This search varies the biaxial strain in the (001) plane for MnFe2Co2 (Fmmm). The target mean nearest-neighbour distance is 2.4139 Å, within 0.0030 Å. Each run is a calculation with MEAM in LAMMPS 22 Jul 2025. Only the settings -3, -2, -1 and 0 % can be computed.

First run at 0 %. Result: 2.4424 Å. The value is too high. We know that stretching a crystal usually moves its atoms apart. So we move to −2 %. The result is 2.4129 Å. The target 2.4139 Å is met within the tolerance. The search ends here.